Which of 15 tungsten-doped crystals has a maximum gap near the Fermi level of 1.19 eV, within 0.10 eV? We calculate the maximum gap near the Fermi level one candidate at a time with PBEsol in the unnamed plane-wave code. From earlier calculations we already know the distance to the site's neighbours of every candidate. The table collects these values.

| candidate | crystal structure | defect | mean distance to neighbours (Å) |
|---|---|---|---|
| TaNbO5 | Amm2 | W-doped, +2.4% biaxial strain in the (001) plane, cell of 28 atoms | 1.95 |
| Ba2LaTaO6 | R-3 | W-doped, cell of 40 atoms | 1.96 |
| ZrO2 | P2_1/c | W-doped, cell of 24 atoms | 2.09 |
| Li2TaNbO6 | R3 | W-doped, cell of 40 atoms | 1.94 |
| Ta2O5 | Cmmm | W-doped, cell of 28 atoms | 1.94 |
| KLi4NbO5 | P-1 | W-doped, cell of 44 atoms | 1.96 |
| Na2MoO4 | spinel | W-doped, cell of 28 atoms | 1.79 |
| BiVO4 | I4_1/a | W-doped, cell of 24 atoms | 1.82 |
| ZrVF6 | Fm-3m | W-doped, cell of 32 atoms | 2.04 |
| SiN2 | Pa-3 | W-doped, cell of 48 atoms | 2.03 |
| Li5TaO5 | C2/m | W-doped, cell of 66 atoms | 1.97 |
| MgTaNbO6 | P-42_1m | W-doped, cell of 36 atoms | 1.94 |
| MgMoO4 | C2/m | W-doped, cell of 24 atoms | 1.78 |
| CaMoO4 | I4_1/a | W-doped, cell of 48 atoms | 1.79 |
| Mo4Te4SeS3 | – | W-doped, sheet, cell of 48 atoms | 2.57 |

Earlier results for tungsten-doped crystals show that those with a larger distance to the site's neighbours mostly have a smaller maximum gap near the Fermi level. We use this to guide the choice. First we compute W-doped CaMoO4 and find a maximum gap near the Fermi level of 3.41 eV. The result exceeds the target. Next comes W-doped ZrO2, whose distance to the site's neighbours is larger at 2.09 Å, and it yields 2.66 eV. The value lies above the target, so the next candidate has a larger distance to the site's neighbours: W-doped Mo4Te4SeS3 at 2.57 Å, giving 1.23 eV. This meets the target 1.19 eV, so this crystal is the one we look for. The search ends after three runs.